Task: find which of 10 films that contain oxygen has an ionisation energy of 8.78 eV, within 0.10 eV. The ionisation energy is calculated for one candidate at a time, with RPBE in SIESTA 5.4.2.

From earlier calculations, the band gap of every candidate is known. It is listed below.

| candidate | crystal structure | film | band gap (eV) |
|---|---|---|---|
| In2O3(10-11) | R-3c | 4.6 Å | 1.0 |
| GeO2(0001) | P3_221 | 5.8 Å | 1.8 |
| SnO2(001) | – | 8 Å, Sn at the surface | 0.4 |
| Zr3Hf3S4O8(001) | – | 8 Å, S at the surface | 2.1 |
| SiO2(100) | rutile | 4.2 Å | 4.5 |
| ZrHfO4(001) | – | 8 Å, O at the surface | 3.4 |
| Hf2Sn3O10(001) | – | 8 Å, Hf at the surface | 1.2 |
| ZrSiO4(110) | I4_1/amd | 4.7 Å | 3.8 |
| Ta2O5(010) | Cmmm | 19.7 Å | 0.9 |
| SiGeO4(110) | I4_1md | 4.3 Å | 2.8 |

The choice follows a trend seen in earlier results. For films that contain oxygen, those with a larger band gap mostly have a higher ionisation energy.

Zr3Hf3S4O8(001) is calculated first and gives 6.77 eV.

Too low, so we look for a larger band gap. ZrSiO4(110) has 3.8 eV. It gives 7.52 eV.

Too low. Next is a crystal with a larger band gap: SiO2(100), at 4.5 eV. It gives 8.77 eV.

This is the crystal that was looked for. The search ends after three runs.